## Required share of N replaced by P for a given density of YAl3N4 (Cm)

I want to know at what share of N replaced by P the density of YAl3N4 (Cm) comes to 2.79 g/cm³, within 0.05 g/cm³, and I determine this from MACE-MPA-0 calculations run in MACE 0.3.16. Runs are available only at 0, 25, 50, 75 and 100 %.

A first calculation at 25 % yields 3.57 g/cm³. That is too high, and one run does not tell me which direction to go, so I tried 75 % next. It gives 2.90 g/cm³.

That step went the right way but not far enough, so I moved on to 100 %. It gives 2.66 g/cm³. The search ends without a match. Between the neighbouring settings 75 % and 100 % the result crosses 2.79 g/cm³, but neither run is within tolerance. I record 75 % as the closest, with 2.90 g/cm³, and estimate by straight-line interpolation that 2.79 g/cm³ would be reached at about 86 %.